Calculations with PBE in VASP 6.6.1 were used to find at which biaxial strain in the (110) plane the volume per atom of SnSe (rock salt) came to 26.98 Å³, within 0.09 Å³. Only -2.4, -1.2, 0, +1.2 and +2.4 % were available as settings for the runs.

The first run, at 0 %, gave 27.78 Å³. The value so far was too high. Since stretching a crystal usually gives it more volume, the next run used -2.4 %, which gave 26.93 Å³. That value was close enough to 26.98 Å³, and the search stopped there, having taken two runs. Between the runs, interpolation gave about -2.26 % as the setting for exactly 26.98 Å³.